# Finding the share of Ge replaced by Si that gives HfMn3Fe3Ge6 (P2) a chosen mean nearest-neighbour distance

We look for the share of Ge replaced by Si at which the mean nearest-neighbour distance of HfMn3Fe3Ge6 (P2) reaches 2.413 Å within 0.001 Å, and answer this with PBEsol calculations in the unnamed plane-wave code. Calculations are possible at 0, 16.7, 66.7, 83.3 and 100 % and at no intermediate or further settings.

At 16.7 %, the first run yields 2.475 Å.

This lies above the target, and a single run does not show which way to go, so we make a second run at 0 %, which gives 2.487 Å.

The direction is wrong. At 66.7 %, on the opposite side, the result is 2.416 Å.

Continuing in the same direction, we calculate at 100 % and get 2.403 Å.

Since the results at 66.7 % and 100 % bracket the target, the next run is at 83.3 %, between the two. It gives 2.411 Å.

Neither 66.7 % nor 83.3 % gives a result within the tolerance, although the target of 2.413 Å lies between them and no setting exists in between. The nearest result belongs to 83.3 %, with 2.411 Å, and a straight line through both results meets the target at approximately 77 %.